## A crystal with the wanted Debye temperature among crystals that contain tin

To find a Debye temperature of 131 K within 10 K among 13 crystals that contain tin, we calculated the candidates one at a time with vdW-DF-cx in SIESTA 5.4.2. Earlier calculations have already provided the volume per atom for all candidates. They are:

```
candidate,structure,volume per atom (Å³)
LiMgPtSn,F-43m,17.1
HfSnC2,P-4m2,16.2
OsSnSe,Pmn2_1,20.1
GeSnPb2,P-4m2,35.9
Sn2PbSe2S,P3m1,27.1
Mg2Sn,antifluorite,26.2
CsSnBr3,cubic perovskite,39.8
KLaSn2O6,P4/mmm,13.8
Li2SnPb,P4/mmm,21.4
Si3Sn,P-4m2,23.9
LiMgPdSn,F-43m,17.1
CsSnI3,cubic perovskite,48.1
CsSnCl3,cubic perovskite,34.8
```

In earlier results for crystals that contain tin, the ones with a larger volume per atom have mostly had a lower Debye temperature. We use this to pick the next candidate.

The first candidate is Sn2PbSe2S, with a Debye temperature of 241 K. Since that is too high, we pick GeSnPb2, whose volume per atom is larger at 35.9 Å³. Its result is 146 K. That is too high, so next comes a crystal with a larger volume per atom: CsSnBr3, at 39.8 Å³. It gives 152 K. With CsSnBr3, the result moved away from the target instead of toward it. The volume per atom isn't all that counts, so we go on with the search. Since that is too high, we pick CsSnI3, whose volume per atom is larger at 48.1 Å³. Its result is 131 K. This is the crystal the search was after, found after four runs.